Using VASP with PBE, we determine the strain along [0001] under uniaxial stress at which the density of CuPt (R-3m) comes to 15.26 g/cm³, allowing a tolerance of 0.02 g/cm³. Runs are limited to -2, -1, 0, +1 and +2 %, and no intermediate settings are available.

A first calculation is made at 0 % and gives 15.34 g/cm³.

Physically, stretching a crystal usually lowers its density. As the value so far is too high, the next run was made with +1 %, which yields 15.26 g/cm³.

With this, the target of 15.26 g/cm³ is met within the tolerance, and the search stops here.